Aim: find the biaxial strain in the (001) plane at which Ni2SiGe (P2_1) has a volume per atom of 12.349 Å³, within 0.020 Å³, using MACE-MPA-0 in MACE. Settings are limited to -2.4, -1.2, 0, +1.2 and +2.4 %.

The first run, at -1.2 %, gives 12.024 Å³.
The value so far is too low. Since stretching a crystal usually gives it more volume, the next run uses +1.2 %, which gives 12.211 Å³.
A straight line through the two latest runs hits the target at about +3.0 %. At +2.4 %, the nearest available setting, the result is 12.343 Å³.
With this result inside the tolerance, the search is complete.